## Which strain along [001] under uniaxial stress brings the volume per atom of ZrN (rock salt) to its target value

Using r2SCAN in the unnamed code, we searched for the strain along [001] under uniaxial stress that brings the volume per atom of ZrN (rock salt) to 12.14 Å³, with a tolerance of 0.01 Å³. Only the settings 0, +1, +2 and +3 % were available for runs, and no values between them have been computed.

Our starting point was 0 %, where the calculation gave 12.06 Å³. The value obtained so far was too low, and since stretching a crystal usually gives it more volume, the search moved to +2 %, which gave 12.22 Å³. From a linear estimate based on the last two runs we expected the target at about +1.0 %, so we ran at +1 %, the closest setting available, and obtained 12.14 Å³. The result matches the target of 12.14 Å³ within the tolerance, and with three runs made the search was finished.